Finding the biaxial strain in the (0001) plane that sets the mean nearest-neighbour distance of LiNbS3 (R3c)

Target: a mean nearest-neighbour distance of 2.3539 Å for LiNbS3 (R3c), within 0.0010 Å. Setting: biaxial strain in the (0001) plane. Method: PBE in the unnamed code. Calculations are available only at -4.5, -3, -1.5 and 0 %.

A first run at 0 % yields 2.3635 Å.

The current result is too high. It is known that stretching a crystal usually moves its atoms apart. The search therefore moves to -1.5 %, which gives 2.3542 Å.

It matches the target of 2.3539 Å within the tolerance. No further runs are needed.